The question addressed here is which of 13 crystals that contain antimony has a density of 5.52 g/cm³, within 0.10 g/cm³. The density is calculated with PBE+D3(BJ) in GPAW, one candidate at a time.

The following table gives the mean atomic mass of every candidate, which is known in advance.

```
candidate,mean atomic mass (u)
B4SbP3 (P-43m),32.24
Li2BiSbS4 (P4/mmm),59.11
GaSbTeSe2 (R3m),95.41
Al3SbAs2 (P3m1),58.76
YBi2SbS6 (Cm),82.10
VSbP2I2 (P-6m2),81.41
In3Sb3Te4SeS4 (Cm),95.16
GaGeSnSb3Te8 (Pm),117.65
Al2SbAs (P-4m2),62.66
HfSbCl (P3m1),111.90
GaSb (wurtzite),95.74
Ga2BiSbTe6 (Pm),123.58
BiSbTe4 (Pmn2_1),140.19
```

In earlier results for crystals that contain antimony, the mean atomic mass and the density mostly rise together: a higher mean atomic mass goes with a higher density. This is used to select candidates. The first crystal calculated is HfSbCl, with the result 8.04 g/cm³. This is too high, so a crystal with a lower mean atomic mass is taken next: Al3SbAs2, whose mean atomic mass is 58.76 u. It gives 3.94 g/cm³. A straight line through the last two results puts the target at a mean atomic mass of about 79.24 u. Of the remaining candidates, VSbP2I2 comes nearest (81.41 u), and it gives 5.41 g/cm³. A straight line through the last two results puts the target at a mean atomic mass of about 83.10 u. Of those left, YBi2SbS6 comes nearest (82.10 u), and it gives 5.48 g/cm³. The search is complete, since this crystal meets the target, 5.52 g/cm³.